The biaxial strain in the (0001) plane at which CsTiCl3 (P6_3/mmc) reaches a given volume per atom

The runs below search for the biaxial strain in the (0001) plane that gives CsTiCl3 (P6_3/mmc) a volume per atom of 28.52 Å³, allowing 0.05 Å³ either way. They were done with PET-OMat-S in UPET. The settings covered by the runs are -1.5, -1, -0.5 and 0 %. No other settings can be checked with this data.

The first setting tried is 0 %, and the result is 28.89 Å³. At this point the value is too high. The search continues on the side given by the fact that stretching a crystal usually gives it more volume, which leads to -1 % and a result of 28.43 Å³. The target lies between the results at -1 % and 0 %, so the next run is at -0.5 %, between the two. It gives 28.67 Å³. No setting meets the tolerance. The target of 28.52 Å³ lies between the results for -1 % and -0.5 %, which are neighbouring settings, but neither result is close enough. The closest is -1 %, with 28.43 Å³. A straight line between the two results reaches 28.52 Å³ at about -0.81 %.